## A crystal with a set maximum zone-centre phonon frequency without LO shift, chosen from crystals of four elements

The maximum zone-centre phonon frequency without LO shift of 15 crystals of four elements is calculated one by one with r2SCAN in the unnamed code until one comes within 20.00 cm⁻¹ of 771.00 cm⁻¹.

Values of the volume per atom for all candidates come from earlier calculations and are shown here.

| candidate | structure | volume per atom (Å³) |
|---|---|---|
| AlGa4As2P3 | R3m | 21.282 |
| InCu2BSe4 | I-4 | 20.586 |
| TiCu2HgTe4 | I-42m | 28.940 |
| KLaTi2O6 | P4/mmm | 11.924 |
| KLaHf2Se6 | P4/mmm | 27.805 |
| Li3PSe2S2 | Fmm2 | 21.056 |
| GaCuHg2S4 | I-4 | 21.981 |
| Al3NiPtIr | P4mm | 13.202 |
| YScV2O8 | I-4 | 11.104 |
| Al5GaAs3N3 | P3m1 | 15.936 |
| Ba2ZrSnO6 | Fm-3m | 14.457 |
| Ga2In4As3P3 | P3m1 | 25.202 |
| Al3AsPN | P3m1 | 17.605 |
| Zn3CdSO3 | Pm | 14.870 |
| SrZrAl2O6 | I-42m | 10.138 |

Since earlier results for crystals of four elements show that those with a larger volume per atom mostly have a lower maximum zone-centre phonon frequency without LO shift, the volume per atom of each candidate offered a guide to where its maximum zone-centre phonon frequency without LO shift would lie.

For the first candidate, TiCu2HgTe4, the calculated maximum zone-centre phonon frequency without LO shift is 281.63 cm⁻¹. This is below the target, and Al3NiPtIr is chosen next for its smaller volume per atom of 13.202 Å³. It yields 407.02 cm⁻¹. This is too low, so a crystal with a smaller volume per atom is next: SrZrAl2O6, whose volume per atom is 10.138 Å³. It gives 768.75 cm⁻¹. The crystal therefore meets the condition, and no further candidates need to be checked.